Among 14 crystals that contain tin, a crystal with an effective electron mass of 0.628 mₑ (tolerance 0.020 mₑ) was sought. Each candidate was calculated in turn with LDA in GPAW. The structures were not relaxed in these runs. They had been relaxed earlier with PBE.

The table below records the minimum direct gap of each candidate, as obtained in earlier calculations.

```json
[
  {"candidate": "GeSnO4", "structure": "P-42_1m", "minimum direct gap (eV)": 0.54},
  {"candidate": "SiGeSn2O8", "structure": "Cmmm", "minimum direct gap (eV)": 1.01},
  {"candidate": "SnSiO4", "structure": "P2", "minimum direct gap (eV)": 2.50},
  {"candidate": "SnSiO4", "structure": "C2", "minimum direct gap (eV)": 2.32},
  {"candidate": "ZrHf2SnO8", "structure": "Amm2", "minimum direct gap (eV)": 2.90},
  {"candidate": "Sn2CO6", "structure": "C222", "minimum direct gap (eV)": 1.40},
  {"candidate": "TiSn3O8", "structure": "Immm", "minimum direct gap (eV)": 1.39},
  {"candidate": "SiGeSn2O8", "structure": "Immm", "minimum direct gap (eV)": 1.03},
  {"candidate": "TiSnPb2O6", "structure": "P4/mmm", "minimum direct gap (eV)": 2.14},
  {"candidate": "Si4SnC5", "structure": "P3m1", "minimum direct gap (eV)": 2.51},
  {"candidate": "SnS2", "structure": "Fd-3m", "minimum direct gap (eV)": 1.06},
  {"candidate": "SnPbCl4", "structure": "R-3m", "minimum direct gap (eV)": 2.91},
  {"candidate": "GeSnO3", "structure": "Amm2", "minimum direct gap (eV)": 2.02},
  {"candidate": "Si3SnO8", "structure": "P-4", "minimum direct gap (eV)": 3.93}
]
```

For crystals that contain tin, earlier results indicated that the effective electron mass was mostly larger where the minimum direct gap was larger. The search made use of this.

The initial candidate, Si3SnO8, yielded an effective electron mass of 2.588 mₑ. The value was above the target. SiGeSn2O8 (Cmmm) followed, with a smaller minimum direct gap of 1.01 eV, and yielded 0.206 mₑ. Drawing a straight line through the last two points gave a minimum direct gap of about 1.53 eV. Sn2CO6, with 1.40 eV, was nearest among those left and yielded 0.465 mₑ. To bring the value up, a larger minimum direct gap was needed. GeSnO3, at 2.02 eV, was calculated and returned 0.357 mₑ. The result for GeSnO3 moved away from the target, contrary to the rule of thumb, so the minimum direct gap was not all that counted. The search continued. To bring the value up, a larger minimum direct gap was needed. SnSiO4 (P2), at 2.50 eV, was calculated and returned 0.516 mₑ. The last two results, joined by a straight line, indicated a minimum direct gap of roughly 2.84 eV. The next candidate was ZrHf2SnO8 (2.90 eV), giving 0.630 mₑ. This crystal matched the requirement, and the search ended after six runs.